In this example we search for a value of the thickness of a hydrogen-capped film with (10-10) faces. At that value, the electron affinity of SiC (wurtzite) should be 1.23 eV, give or take 0.04 eV. We use HSE06@PBE in GPAW 26.7.0 for every run. The structures used here were not relaxed with the same method. They were relaxed beforehand with PBEsol. Keep in mind that only a few settings are available. They are 5.3, 8, 10.7 and 13.3 Å.

First we try 8 Å. We obtain 1.62 eV. We are too high. A single run cannot show the right direction. The second run, at 10.7 Å, gives 1.83 eV. This step made things worse. We try the opposite side instead, at 5.3 Å. There we obtain 1.24 eV. The result is close enough to the target of 1.23 eV. We can stop the search now.